Calculations with PET-OMAD-S in UPET are used to find the share of Nb replaced by Ta at which ScNb3Re2 (Imm2) has a shear modulus of 59.6 GPa, within 0.1 GPa. The set of permitted settings is limited to 0, 33.3, 66.7 and 100 %.

The search starts at 66.7 %, where the result is 63.7 GPa. Too high, but a single run cannot show which way to move. The second run, at 33.3 %, yields 59.9 GPa. Not far enough yet, so the search continues in the same direction to 0 %, which gives 59.6 GPa. With this result inside the tolerance, the workflow finishes after three runs.